Using PBE+D3(BJ) in the unnamed plane-wave code, we determine the pressure at which VMoTe2SeS (P3m1) attains a lattice parameter c of 25.36 Å, to within 0.03 Å. We compute this quantity only at 0, 0.5, 1 and 1.5 GPa.

At 1.5 GPa, the calculation yields 25.19 Å. Because pressure usually shortens the lattice parameters and the present value is too low, we choose 1 GPa as the next setting. It gives 25.31 Å.

We continue in the same direction to 0.5 GPa, because the last step did not go far enough, and obtain 25.44 Å. No setting meets the tolerance. The target of 25.36 Å lies between the results for the neighbouring settings 0.5 GPa and 1 GPa, but neither falls close enough. The closest is 1 GPa, with 25.31 Å, and a straight line between the two results reaches the target at about 0.81 GPa.